Sought is the strain along [001] under uniaxial stress at which HfN (rock salt) has a Fermi velocity of 10.74 ×10⁵ m/s, within 0.01 ×10⁵ m/s. Calculations with PBE in GPAW are used. Only -3, -2, -1 and 0 % are supported as settings for new runs.

Starting at -2 %, the result is 10.84 ×10⁵ m/s. Too high. A second run at -3 % is needed to establish the direction and gives 10.93 ×10⁵ m/s. The linear estimate based on the last two runs is -0.9 %. Taking the nearest available setting, -1 %, yields 10.79 ×10⁵ m/s. From a straight line through the last two results, the target is expected at about -0.3 %. The run at 0 %, the nearest possible, gives 10.74 ×10⁵ m/s. With this, 10.74 ×10⁵ m/s is matched within the tolerance after four runs, and the search is closed.